BaS (rock salt): electronic permittivity against biaxial strain in the (110) plane

The question is what biaxial strain in the (110) plane brings the electronic permittivity of BaS (rock salt) to 5.11, give or take 0.01. It is settled by PBEsol calculations in Quantum ESPRESSO. Calculations are limited to -2.4, -1.6, -0.8 and 0 %.

The first run, at 0 %, gives 5.04.
The first run used the setting at one end of the range, and its value was too low. Only settings on one side remain, so −0.8 % is next. It gives 5.07.
On a linear estimate the target lies at about −1.87 %. The nearest setting that can be used is −1.6 %. It gives 5.11.
That is within the tolerance, so the search ends here.